This section shows how to search a set of 14 crystals that contain aluminium for a shear modulus of 118 GPa, within 4 GPa. The shear modulus of each candidate is calculated in turn with MACE-MPA-0 in MACE. Earlier calculations have already given the formation energy of every candidate. These values are collected in the following table.

| candidate | formation energy (eV/atom) |
|---|---|
| LaYAl2O6 (R-3) | −3.44 |
| AlGa2BAs2N2 (P3m1) | −0.25 |
| AlGa2Bi3 (I-4m2) | 0.03 |
| AlCu2Ag (R3m) | 0.03 |
| Nb4AlGa3 (Pmmm) | −0.27 |
| AlCu6Rh (P-6m2) | −0.08 |
| AlGa2SbAs2 (Imm2) | −0.29 |
| MgZrAl2O6 (P4/mmm) | −2.78 |
| AlInFe2Co4 (R-3m) | −0.13 |
| Al4Ge (R-3m) | 0.30 |
| Sc2AlGaS6 (R3) | −1.28 |
| Al6RhIr5 (P4/mmm) | −0.98 |
| NbAl2Ru3 (P4/mmm) | −0.60 |
| AlCu5 (P2/m) | −0.09 |

Earlier results for crystals that contain aluminium show that those with a higher formation energy mostly have a lower shear modulus. We use this trend to guide our choice. We begin with AlInFe2Co4. Its shear modulus comes out as 81 GPa. We are below the target, so we look for a lower formation energy. The choice falls on Al6RhIr5, with −0.98 eV/atom, which gives 109 GPa. Assuming a straight line through the two most recent points, the target should correspond to a formation energy of about −1.25 eV/atom. We therefore calculate Sc2AlGaS6, whose formation energy of −1.28 eV/atom is closest, and obtain 32 GPa. The value for Sc2AlGaS6 lies further from the target than before, so the formation energy cannot be the only consideration. We nevertheless continue with the search. We are below the target, so we look for a lower formation energy. The choice falls on LaYAl2O6, with −3.44 eV/atom, which gives 115 GPa. Its value matches the target of 118 GPa within the tolerance, so this crystal is the one we sought.